Runs with HSE06@PBE in GPAW 26.7.0 are used to find the pressure at which Al3BN4 (P3m1) reaches a minimum direct gap of 6.13 eV. A deviation of up to 0.01 eV is accepted. The crystal structures were relaxed beforehand with LDA. We can run at 0, 2, 4 and 6 GPa. No other settings are possible.

The search begins with a run at 6 GPa, which gives 6.30 eV. The first run sat at the edge of the available settings. Its value came out too high. All remaining candidates lie on one side, and 4 GPa is next. It yields 6.21 eV. A straight line through the last two runs reaches the target at about 2.2 GPa. The nearest available setting is 2 GPa. It gives 6.12 eV. The run at 2 GPa gives 6.12 eV, which meets the target of 6.13 eV. The search took three runs.